This search seeks the biaxial strain in the (10-10) plane for which La5AgPb3 (P6_3/mcm) has a density of 7.99 g/cm³, with a tolerance of 0.01 g/cm³. Each run is a PBE calculation performed in VASP 6.6.1. Within this study, a crystal can be evaluated at 0, +0.8, +1.6 and +2.4 % only.

The search begins at 0 %, where the result is 8.02 g/cm³.

So far the value is too high. It is known that stretching a crystal usually lowers its density. The search therefore moves to +0.8 %, and the result is 7.95 g/cm³. The settings 0 % and +0.8 % are neighbours, and the target of 7.99 g/cm³ lies between their results, but neither result is within the tolerance. The closer of the two is 0 %, with 8.02 g/cm³. A linear interpolation between them reaches the target at about +0.34 %.